Using r2SCAN in the unnamed code, I calculate the mean nearest-neighbour distance of 12 crystals of space group P-62m that contain germanium one by one until one comes to 2.556 Å, within 0.010 Å.

I list the known mean atomic mass for each candidate here.

```
candidate,mean atomic mass (u)
Ni2Ge,63.34
ZrTiGe,70.57
ScRhGe,73.50
TiVGe,57.15
Fe6Ge2C,54.70
Zr6GeBi2,115.33
W6Si2Ge,136.87
ScRuGe,72.89
Mo6Si2Ge,78.28
TiNbGe,71.13
TiTaGe,100.48
K4GeCS6,36.12
```

In earlier results for crystals of space group P-62m that contain germanium, the mean atomic mass and the mean nearest-neighbour distance mostly rise together: a higher mean atomic mass usually means a larger mean nearest-neighbour distance. I let this guide the search.

My first calculation is for TiTaGe, which gives 2.602 Å.

Too high. The next candidate should have a lower mean atomic mass, so I pick Mo6Si2Ge (78.28 u), which gives 2.560 Å.

With this result I have found the crystal I was looking for.